### A search through crystals that contain germanium for a wanted value of maximum zone-centre phonon frequency without LO shift

The task is to find, among 13 crystals that contain germanium, one whose maximum zone-centre phonon frequency without LO shift is 714.2 cm⁻¹ to within 30.0 cm⁻¹. Each candidate is calculated in turn with PBEsol in VASP.

The table below lists the candidates with their mean atomic mass, which is already known.

```
candidate      structure  mean atomic mass (u)
ZrGe2SnO6            R3m                    45
LiAgGeN2           P-4m2                    43
HfTiGe            P4/nmm                   100
Hf3GeO8            P-4m2                    61
GePb            wurtzite                   140
HfPtGe      half-Heusler                   149
GeSb2Se4            R-3m                    90
Ti2NiPtGe2           R3m                    82
Ge2N2O              Imm2                    38
Si3Ge5Sn2          I-4m2                    68
ZrSiGe2             Pmm2                    66
TaSi3Ge4           P-43m                    69
MgGeN2              P3m1                    31
```

We can be guided by a trend seen before in crystals that contain germanium: those with a higher mean atomic mass mostly have a lower maximum zone-centre phonon frequency without LO shift. We start with GePb. The calculation gives 187.0 cm⁻¹. The value falls short, which points to a crystal with a lower mean atomic mass. For Si3Ge5Sn2 (mean atomic mass 68 u) the calculation yields 378.8 cm⁻¹. We are below the target, so we move to MgGeN2, with a lower mean atomic mass of 31 u. Its result is 816.7 cm⁻¹. The linear estimate from the last two results is a mean atomic mass of about 40 u. We take Ge2N2O, whose mean atomic mass of 38 u is nearest, and obtain 873.7 cm⁻¹. Here the guide fails, since Ge2N2O moved away from the target. The mean atomic mass is only part of the story, so we keep searching. Since the value is too high, we look for a higher mean atomic mass. Hf3GeO8, at 61 u, gives 724.0 cm⁻¹. This crystal meets the requirement, and we stop here after five runs.